Zn2SiSnO6 (R3) with the biaxial strain in the (0001) plane varied to match a required effective hole mass

The exercise asked at which biaxial strain in the (0001) plane the effective hole mass of Zn2SiSnO6 (R3) reached 3.4 mₑ, within 0.1 mₑ. Calculations with optB88-vdW in SIESTA were used to answer it. Before these calculations, the crystal structures had been relaxed with PBE. Calculations were limited to the settings 0, +1, +2 and +3 %.

At 0 %, the first calculation gave 2.2 mₑ. With the first run at the end of the available range and its result too low, every remaining candidate lay on one side. We took +2 % next and obtained 2.8 mₑ. Moving the right way but not far enough, we took a further step to +3 %. It gave 3.4 mₑ. This fell within the tolerance, so the search was complete after three runs.